Screening of crystals of four elements for a target minimum direct gap

Among 9 crystals of four elements, one with a minimum direct gap of 1.00 eV, within 0.09 eV, is to be found. Candidates are calculated one at a time with PBEsol in GPAW.

Listed below is the mean atomic mass of each candidate, known beforehand.

\begin{tabular}{lrr}
\hline
candidate & structure & mean atomic mass (u) \\
\hline
ZrPbSeO2 & P4/mmm & 81.88 \\
BaCaLi2As2 & P-3m1 & 56.86 \\
CdSn2PbS4 & C2/m & 85.66 \\
ScAgSeS & Cc & 65.96 \\
Ca2TiSnO6 & I4/m & 34.27 \\
SrHfMoO6 & F-43m & 50.89 \\
MgTiB2O6 & R-3 & 18.98 \\
MgIn2Se2S2 & C2 & 68.00 \\
SiGeSn2O8 & P1 & 38.84 \\
\hline
\end{tabular}

The choice was guided by earlier results for crystals of four elements: where the mean atomic mass is higher, the minimum direct gap is mostly smaller.

1. First candidate: MgIn2Se2S2. Result: 1.47 eV.
2. To bring the result down, ZrPbSeO2 is calculated next, with a higher mean atomic mass of 81.88 u. It gives 0.95 eV.

This crystal meets the target. The search was completed in two runs.